Searching among crystals with the spinel structure for a chosen shear modulus

The search covers 10 crystals with the spinel structure, with the goal of a shear modulus of 49 GPa within 3 GPa. One candidate at a time is calculated with PBEsol, run in Quantum ESPRESSO 7.5.

The mean nearest-neighbour distance of each candidate is already known from earlier calculations and is listed in the table below.

| candidate | mean nearest-neighbour distance (Å) |
|---|---|
| MgRh2O4 | 2.02 |
| ZnAl2S4 | 2.34 |
| Y2ZnS4 | 2.47 |
| CdAl2O4 | 1.97 |
| MgGa2O4 | 1.98 |
| Li2MoO4 | 1.87 |
| Ge2SiN4 | 1.85 |
| Rb2MoO4 | 2.08 |
| Ag2WO4 | 1.98 |
| MgAl2O4 | 1.93 |

Earlier results for crystals with the spinel structure show that those with a larger mean nearest-neighbour distance mostly have a lower shear modulus. This trend guides the choice of the next candidate. The first candidate is Ge2SiN4, and its shear modulus comes out as 197 GPa. As the result exceeds the target, we turn to a crystal with a larger mean nearest-neighbour distance, namely ZnAl2S4 (2.34 Å), which yields 47 GPa. This crystal is therefore the one that was looked for, and the search ends here.